### Searching crystals that contain silicon for a target minimum direct gap

Our task is to find, among 10 crystals that contain silicon, a crystal with a minimum direct gap of 4.21 eV, within 0.20 eV. Each candidate gets its own WC calculation in SIESTA.

For each candidate, the mean atomic mass is already known. Here it is:

| candidate | structure | mean atomic mass (u) |
|---|---|---|
| WSiSn2O8 | R3m | 48 |
| SnSiO4 | P-3m1 | 35 |
| Na2SiO3 | Cmc2_1 | 20 |
| Y6ZnSiN8 | Pm | 46 |
| Zn2SiSnAs4 | I-4 | 72 |
| ZrSiO4 | I4_1/amd | 31 |
| MgSiO3 | Cmcm | 20 |
| ZnSiO3 | R-3 | 28 |
| Si7Ge9 | Pm | 53 |
| Si3As4 | P-43m | 55 |

If we look at earlier results for crystals that contain silicon, a higher mean atomic mass mostly comes with a smaller minimum direct gap. We choose the next candidate with that in mind.

We try Zn2SiSnAs4 first and find 0.46 eV. Too low. We move to a lower mean atomic mass and take SnSiO4, whose mean atomic mass is 35 u. It gives 1.29 eV. That is too low, so we pick a crystal with a lower mean atomic mass: Na2SiO3, at 20 u, which gives 4.25 eV. This crystal fits 4.21 eV, and the search ends here after three runs.